The task: find the pressure that gives Al2Ni2CuPt (P-4m2) a lattice parameter a of 3.898 Å, within 0.010 Å. We calculate with r2SCAN in VASP. Only a fixed set of settings is available: 0, 5, 10 and 20 GPa.

The first run, at 0 GPa, gives 4.138 Å. Physics points the way here: pressure usually shortens the lattice parameters. With the value too high, we pick 10 GPa. The result is 4.003 Å. The last two runs give a linear estimate of about 17.8 GPa. We choose 20 GPa, the closest setting, and find 3.900 Å. This lies within the tolerance of the target, so the search ends.

The table below gives the runs in the sequence they were made.

```
pressure (GPa)  a (Å)
0               4.138
10              4.003
20              3.900
```